Our task is to find the biaxial strain in the (10-10) plane at which SiGe (P6_3mc) has a maximum zone-centre phonon frequency without LO shift of 409.99 cm⁻¹, within 0.40 cm⁻¹. Calculations with PBEsol, run in the unnamed code, will answer it. The choice is restricted to -0.5, 0, +0.5 and +1 %, since these are the only settings at which a run can be made.

Our first calculation is made at 0 %. It gives 405.96 cm⁻¹. This is too low, and a single run does not tell us which way to go. A second run at −0.5 % gives 409.80 cm⁻¹. This result lies within the tolerance, which completes the search.